Strain along [001] under uniaxial stress required for a given volume per atom in Co3PtSi2Ge2 (Pm)

For Co3PtSi2Ge2 (Pm), the strain along [001] under uniaxial stress is varied until the volume per atom comes to 13.09 Å³ within 0.01 Å³. Method: PBEsol, program: CP2K 2026.2. No settings other than -2, -1, 0, +1 and +2 % can be run.

At 0 %, 13.13 Å³ is obtained. Because stretching a crystal usually gives it more volume, and the value obtained so far is too high, the search was moved to -1 %. This run gave 13.09 Å³. This is within the tolerance, and the search ends.